**The mean nearest-neighbour distance across crystals that contain platinum and how to locate a target value**

Using GPAW with PBE, we calculate the mean nearest-neighbour distance of one candidate at a time until one of the 10 crystals that contain platinum comes within 0.010 Å of 2.474 Å.

We do know one thing in advance: the mean atomic mass of each candidate, listed below.

| candidate | structure | mean atomic mass (u) |
|---|---|---|
| ZnGa8Pt | C222 | 81.8 |
| NiPtSiGe | Pmc2_1 | 88.6 |
| MnPt | CsCl type | 125.0 |
| CuPtSn2 | Pnnm | 124.0 |
| PdPtAsI | P3m1 | 125.8 |
| TiAgPt2 | P4/mmm | 136.5 |
| PdPt3Si4 | I4mm | 100.5 |
| AlGaPt | half-Heusler | 97.3 |
| PtIrRu3Si5 | P4mm | 83.1 |
| FeNi2Pt | P4mm | 92.1 |

For crystals that contain platinum, earlier results give a useful rule: the mean atomic mass and the mean nearest-neighbour distance mostly rise together, so a higher mean atomic mass points to a larger mean nearest-neighbour distance. We let this guide the search.

For MnPt, our first candidate, the calculation gives 2.707 Å. That is too high, so we turn to a crystal with a lower mean atomic mass: NiPtSiGe, with 88.6 u. It gives 2.366 Å. Fitting a straight line through the last two points, we aim for a mean atomic mass of about 100.1 u. That leads us to PdPt3Si4 (100.5 u), which gives 2.453 Å. We fell short, so next comes CuPtSn2, whose mean atomic mass of 124.0 u is higher. Its result is 2.686 Å. After four runs, the search ends without a match. The results so far, together with the rule that guided the search, place the wanted crystal at a mean atomic mass between 100.5 u and 124.0 u, but none of the untried candidates falls in that range. The closest result was that of PdPt3Si4, at 2.453 Å.